Here's the question. At what biaxial strain in the (0001) plane does the mean nearest-neighbour distance of Al2AsP (R3m) reach 2.396 Å, within 0.001 Å? We answer it with PET-MAD-S 1.6 calculations in UPET 0.3.1. Runs are possible at -1, -0.5, 0, +0.5 and +1 %. That's the full list.

First run: +0.5 %. Result: 2.401 Å. Our value is too high. Because stretching a crystal usually moves its atoms apart, the next step is −0.5 %. It gives 2.392 Å. Draw a straight line through the last two runs. It hits the target at about −0.06 %. The nearest setting we can use is 0 %. There we get 2.396 Å. That is close enough to 2.396 Å. The search is done after three runs.